**Finding the biaxial strain in the (001) plane at which Al2GaN3 (Cm) reaches a target mean nearest-neighbour distance**

Calculations with PBE in the unnamed code are used to determine the biaxial strain in the (001) plane at which the mean nearest-neighbour distance of Al2GaN3 (Cm) equals 1.920 Å, within a tolerance of 0.001 Å. The setup permits calculations at 0, +1.2, +2.4 and +3.6 %, and no other values can be chosen.

We begin at 0 % and obtain 1.912 Å.

Because the current value is too low and stretching a crystal usually moves its atoms apart, the setting is moved accordingly. The run at +2.4 % gives 1.927 Å.

The last two runs suggest, by a linear estimate, a setting of about +1.3 %. The closest one available is +1.2 %, and it yields 1.920 Å.

Since this is within the tolerance, the search is complete.